Runs with r2SCAN in the unnamed code were used to locate the biaxial strain in the (001) plane at which the product of resistivity and mean free path of CuAu (P4/mmm) equals 7.71 ×10⁻¹⁶ Ω m² to within 0.01 ×10⁻¹⁶ Ω m². The crystal structures were relaxed with PBEsol beforehand, and these calculations use those geometries. The set of possible settings is fixed: 0, +0.5, +1 and +1.5 %.

Starting at +1 %, the result is 7.81 ×10⁻¹⁶ Ω m².

The value is above the target. With a single point the direction is unknown, so I tried 0 % next, which gives 7.90 ×10⁻¹⁶ Ω m².

The last change went in the wrong direction, so the next run is at +1.5 % on the other side. That gives 7.71 ×10⁻¹⁶ Ω m².

With this result inside the tolerance, the search is complete after three runs.